### A step-by-step screen of crystals that contain zirconium for a wanted bulk modulus

The task is to pick out, from 9 crystals that contain zirconium, one that has a bulk modulus of 251.96 GPa within 6.00 GPa. We calculate the bulk modulus for a single candidate at a time with PET-OMAD-S, run in UPET 0.3.1. The table below lists the formation energy of all candidates, taken from calculations done earlier.

\begin{tabular}{lrr}
\hline
candidate & structure & formation energy (eV/atom) \\
\hline
ZrCd3 & I4/mmm & -0.098 \\
ZrTi2N3 & Immm & -1.915 \\
ZrTiSi2 & Pmn2\_1 & -0.929 \\
Zr2TiNb3 & P-6m2 & 0.169 \\
Zr2HfN3 & C2/m & -1.970 \\
ZrSi & Pnma & -1.030 \\
ZrZnAgC2 & I-4m2 & 0.519 \\
CaZrIr4 & F-43m & -0.536 \\
ZrTiW2C4 & C2/m & -0.499 \\
\hline
\end{tabular}

Earlier work on crystals that contain zirconium shows a trend that helps here, since a higher formation energy tends to come with a lower bulk modulus. Following this trend, we can pick the next candidate more sensibly.

The first candidate is ZrTiSi2, and the calculation gives a bulk modulus of 141.63 GPa.

To bring the value up toward the target, we pick a crystal with a lower formation energy, namely Zr2HfN3 with −1.970 eV/atom. It yields 250.33 GPa.

With this result we have found the crystal we were after, and no further calculations are needed. In total, the search for 251.96 GPa took two runs.